Which of 14 films with (100) faces has an ionisation energy of 7.9 eV, within 0.3 eV? We calculate the ionisation energy for one candidate at a time, with PBEsol in SIESTA.

From earlier calculations we already know the mean nearest-neighbour distance for each candidate:

```
candidate       crystal structure                    film  mean nearest-neighbour distance (Å)
SnO2(100)                    Pbcn                   9.6 Å                               2.0425
MgF2(100)                  rutile                   6.9 Å                               1.9624
Hf3Ti2O10(100)                  –  9 Å, Ti at the surface                               1.9774
TiO2(100)                P4_2/mnm                   4.6 Å                               1.8183
Li4AgCl5(100)              I4/mmm                   3.7 Å                               2.3926
LiLaBi2(100)               P4/nmm                   4.5 Å                               2.9782
SiO2(100)                       –   8 Å, O at the surface                               1.7431
MgZnF4(100)               P-42_1m                   9.5 Å                               1.9803
HfO2(100)                I4_1/amd                   6.0 Å                               1.9770
NaYBi(100)                 I4/mmm                   4.8 Å                               3.1004
VBS4(100)                     I-4                  10.1 Å                               1.9611
CsCuO(100)                   Cmcm                   8.9 Å                               2.2089
Pb5Te2Se3(100)               C2/m                  12.7 Å                               2.9359
K2Na3Cl5(100)              I4/mmm                   8.4 Å                               2.8198
```

For films with (100) faces, earlier results suggest that the ionisation energy is mostly lower when the mean nearest-neighbour distance is larger. We let this guide the search.

The calculation for Pb5Te2Se3(100), the first candidate, gives 4.9 eV. Since the value is too low, the next candidate has a smaller mean nearest-neighbour distance: Li4AgCl5(100) with 2.3926 Å, giving 5.9 eV. This lies below the target. A crystal with a smaller mean nearest-neighbour distance comes next, namely MgF2(100) (1.9624 Å), and the result is 9.0 eV. A linear estimate from the last two results points to a mean nearest-neighbour distance near 2.1151 Å. The closest remaining candidate is SnO2(100), at 2.0425 Å, which gives 7.8 eV. So this is the crystal we wanted, found after four runs.